## A wanted density of states near the Fermi level among crystals of space group Pm

Which of 9 crystals of space group Pm has a density of states near the Fermi level of 0.55 states/eV per atom, within 0.01 states/eV per atom? Candidates are calculated one by one with revTPSS in VASP 6.6.1. The crystal structures were relaxed beforehand with PBE.

The mean atomic mass is already known for every candidate:

```
candidate	mean atomic mass (u)
TiNiIr2Si4	75
ZrTa3Si4	93
Cu3Ag2PdSn2	94
Ni3Cu3Sn2	76
ZrV3Si4	45
FeCoNi2B4	34
ZrNb3Si4	60
Mg4AuBi2Sb3	108
Cu3Au2PdSn2	116
```

In earlier results on crystals of space group Pm, mean atomic masses and densities of states near the Fermi level mostly move in opposite directions: a higher mean atomic mass, a lower density of states near the Fermi level. That guides the choice.

Cu3Ag2PdSn2 comes first, with a density of states near the Fermi level of 0.31 states/eV per atom.

The last result is below the target, so the search moves to a lower mean atomic mass. ZrNb3Si4, with 60 u, gives 0.55 states/eV per atom.

This is the crystal that was looked for.